### Finding the share of Ti replaced by Sn that gives ZrTiO4 (Pmma) the wanted mean nearest-neighbour distance

This page tracks a search: what share of Ti replaced by Sn brings the mean nearest-neighbour distance of ZrTiO4 (Pmma) to 2.0464 Å, to within 0.0030 Å? The calculations use MACE-MPA-0 in MACE 0.3.16. We pick the answer from 0, 25, 50, 75 and 100 %, because those are the only settings we can run.

We begin with 0 %, which gives 2.0324 Å.

We begin at the edge of the range and get a value that is too low. This leaves one direction open, so we continue with 25 % and obtain 2.0468 Å.

That is within the tolerance, so no further runs are needed.

Exactly 2.0464 Å would come at about 24.3 %, by interpolation between the runs.